## Biaxial strain in the (001) plane as a control on the in-plane stress of Zn3As2 (Ia-3)

The aim here is to find the biaxial strain in the (001) plane at which Zn3As2 (Ia-3) attains an in-plane stress of 0.67 GPa, to within 0.10 GPa. The in-plane stress is computed with PBE in VASP. It should be kept in mind that the calculations were restricted to -2, -1, +1 and +2 %.

We begin at -2 %, where the calculation yields -1.56 GPa. The current value is too low, and the physics offers a clear guide here: more stretching needs more tensile stress. Following this, the search turns to +1 %, where the value is 0.70 GPa. The target is reached at +1 %, where the value is 0.70 GPa.